The task is to find, among 10 crystals of space group C2/m, one with a formation energy of -1.5225 eV/atom (within 0.0600 eV/atom). Candidates are calculated one by one using PET-OMAD-S in UPET.

Earlier calculations give the volume per atom for each candidate:

| candidate | volume per atom (Å³) |
|---|---|
| TiNbN2 | 9.9 |
| HfTi2V3N6 | 9.2 |
| Ta4WC5 | 10.8 |
| AgAuPt2 | 15.8 |
| GeSnTe2 | 28.2 |
| Ta2Nb2V3N7 | 9.7 |
| TiMo5N6 | 9.7 |
| Sc7InN8 | 11.3 |
| Y2Al2SiGe | 19.5 |
| SnPb5Se2S4 | 26.2 |

The choice is guided by earlier results for crystals of space group C2/m. There, crystals with a larger volume per atom mostly had a higher formation energy. First up is SnPb5Se2S4, with a formation energy of -0.5235 eV/atom. The result is too high. We move to AgAuPt2, whose volume per atom is smaller at 15.8 Å³, and get -0.0015 eV/atom. The result for AgAuPt2 moved away from the target, against the rule of thumb. So the volume per atom is not all that counts. Since the result is too high, we turn to HfTi2V3N6, which has a smaller volume per atom (9.2 Å³). It gives -1.5461 eV/atom. This is the crystal we were looking for, so the search stops here.